Here we search 12 crystals of space group Cm for one with a formation energy of −0.600 eV/atom, accepting a deviation of 0.060 eV/atom. The calculations, made one candidate at a time, use LDA in VASP. Before we begin, it is helpful to see the volume per atom of each candidate. The values in the table come from earlier calculations.

```json
[
  {"candidate": "Al2Ga3As3P2", "volume per atom (Å³)": 21.2},
  {"candidate": "Fe5Co3B4", "volume per atom (Å³)": 8.3},
  {"candidate": "WMoN2", "volume per atom (Å³)": 9.8},
  {"candidate": "MgZn2S3", "volume per atom (Å³)": 19.7},
  {"candidate": "Zr6HfCN6", "volume per atom (Å³)": 11.7},
  {"candidate": "Ge2Sb2SeS4", "volume per atom (Å³)": 22.4},
  {"candidate": "Be2TeSe", "volume per atom (Å³)": 19.0},
  {"candidate": "GaIn4P5", "volume per atom (Å³)": 23.7},
  {"candidate": "Bi5SbTe5Se4", "volume per atom (Å³)": 30.1},
  {"candidate": "Ga2Cd3GeO8", "volume per atom (Å³)": 11.8},
  {"candidate": "AlIn3P4", "volume per atom (Å³)": 23.5},
  {"candidate": "GaInSe3", "volume per atom (Å³)": 23.6}
]
```

Earlier results for crystals of space group Cm show that those with a larger volume per atom mostly have a higher formation energy. We use this trend to guide our choice.

For the first run we choose GaInSe3, and obtain −0.444 eV/atom.

Since the value is too high, the next candidate should have a smaller volume per atom. We take Ge2Sb2SeS4 (22.4 Å³) and find −0.291 eV/atom.

This is a step in the wrong direction, although the rule of thumb suggested otherwise. The volume per atom is clearly not all that counts, as the case of Ge2Sb2SeS4 shows. We are above the target, so we look for a smaller volume per atom. The choice falls on Be2TeSe, with 19.0 Å³, which gives −0.561 eV/atom.

This crystal therefore meets the target of −0.600 eV/atom, and the search is complete. It took three runs.